# Which biaxial strain in the (0001) plane yields the wanted volume per atom in HfAl2CdO6 (P-3m1)

The goal is the biaxial strain in the (0001) plane at which HfAl2CdO6 (P-3m1) has a volume per atom of 11.67 Å³, to within 0.03 Å³. Each run uses PBE in VASP 6.6.1. Only -1.5, 0, +1.5 and +3 % are open to calculation.

Start at +3 %. This gives 11.87 Å³. The result is too high, and stretching a crystal usually gives it more volume. So +1.5 % is the next setting. It yields 11.68 Å³. Close enough to the target of 11.67 Å³. The search ends after two runs.